### Finding a crystal with a chosen mean nearest-neighbour distance among crystals that contain antimony

We want to find, among 13 crystals that contain antimony, a crystal with a mean nearest-neighbour distance of 2.58 Å, allowing 0.02 Å either way. The mean nearest-neighbour distance is calculated one candidate after another with MS2 in GPAW 26.7.0.

We begin with the mean atomic mass, already known for each candidate and collected in the table.

```
candidate           mean atomic mass (u)
Mg2Ge2SbAs2P (C2)                     62
AlGa2Sb2As (Cm)                       81
Ga3SbAs2 (P3m1)                       80
GaB3Sb2P2 (Cmm2)                      51
Ga2SbAs (P3m1)                        84
AlIn3SbAs3 (P3m1)                     90
AlSb (wurtzite)                       74
InSb (zinc blende)                   118
AlSbP2 (P-4m2)                        53
Ga2SbAs (P-4m2)                       84
SbHF2 (P4/mmm)                        40
AlGaInSb2As (Cm)                      88
BSb (zinc blende)                     66
```

For crystals that contain antimony, earlier results indicate that mean atomic mass and mean nearest-neighbour distance mostly rise together: those with a higher mean atomic mass tend to have a larger mean nearest-neighbour distance. We let this steer the search.

For AlGa2Sb2As, our first candidate, the result is 2.55 Å.

The value lies below the target, so the next candidate should have a higher mean atomic mass. We take Ga2SbAs (P3m1), with 84 u, and obtain 2.51 Å.

The step to Ga2SbAs (P3m1) went against the rule of thumb and away from the target. The mean atomic mass alone does not settle the matter, so we go on. We are below the target and therefore move to a higher mean atomic mass. For AlIn3SbAs3, at 90 u, we find 2.62 Å.

A linear estimate from the last two points places the target at a mean atomic mass of roughly 88 u. We therefore take AlGaInSb2As (88 u), the nearest of those left, and obtain 2.57 Å.

We have therefore found the crystal we were looking for, after four runs in total.